Which of 13 crystals that contain magnesium has a band gap of 1.672 eV, within 0.100 eV? We calculate the band gap of one candidate at a time with PBE in ABINIT. The atomic positions and cell shapes are relaxed beforehand with PBEsol.

For each candidate, the table lists the mean atomic mass, which is known beforehand.

| candidate | structure | mean atomic mass (u) |
|---|---|---|
| MgCdS2 | P3m1 | 50 |
| MgSe | rock salt | 52 |
| Mg5SeS4 | I-4m2 | 33 |
| Mg2ZnO3 | Immm | 27 |
| MgAg | CsCl type | 66 |
| MgSnSeS | R3m | 64 |
| MgZn2In2O6 | R3m | 44 |
| Mg2Cd2TeSe3 | P3m1 | 80 |
| MgAl2O4 | spinel | 20 |
| LiMgAs | Pnma | 35 |
| Mg4TeSe3 | P-43m | 58 |
| MgCdSeS | Pmm2 | 62 |
| MgZnCd2S4 | P3m1 | 55 |

For crystals that contain magnesium, earlier results link the two properties in opposite directions: where the mean atomic mass is higher, the band gap is mostly smaller. That pattern steers the search.

We begin with MgSnSeS, which gives 0.444 eV. To raise the value, we try MgSe, with a mean atomic mass of 52 u, which is lower. It returns 1.819 eV. A linear estimate places the target at a mean atomic mass of about 53 u. The candidate nearest to that is MgZnCd2S4, at 55 u, and it gives 1.645 eV. With that, the search finds its crystal and ends.